Our target is a band gap of 1.04 eV for InP (wurtzite), with a tolerance of 0.03 eV. The setting we vary is the isotropic strain, and each run uses PBEsol in the unnamed code. The workflow can run calculations only at -3.98, -2.49, -1.11 and 0 %.

The first run, at 0 %, gives 0.64 eV. Since the first run already sat at one end of the range and fell short, the search can only continue in one direction. The next run uses -1.11 % and returns 0.82 eV. Fitting a straight line to the last two runs places the target at about -2.5 %. We take -2.49 %, the nearest available setting, which yields 1.05 eV. The result is within the tolerance, which ends the search.